Among 10 crystals with the rutile structure, one with a Debye temperature of 619.76 K, within 10.00 K, was to be found. Candidates were calculated one at a time with r2SCAN in VASP.

Earlier calculations have already provided the mean nearest-neighbour distance of every candidate. These values are listed here:

| candidate | mean nearest-neighbour distance (Å) |
|---|---|
| MgF2 | 1.97 |
| NbO2 | 2.03 |
| NiF2 | 1.99 |
| MnF2 | 2.09 |
| MgH2 | 1.93 |
| GeO2 | 1.88 |
| SiO2 | 1.76 |
| SnO2 | 2.06 |
| FeF2 | 1.98 |
| CoF2 | 2.00 |

For crystals with the rutile structure, a larger mean nearest-neighbour distance has been found in earlier results to go mostly with a lower Debye temperature. The choice was guided by this.

First, SnO2 was calculated, with a result of 548.48 K.

Too low, so the search moved to a smaller mean nearest-neighbour distance, choosing NbO2 at 2.03 Å. It gave 622.99 K.

This crystal is therefore the one that was looked for, and the search was ended there.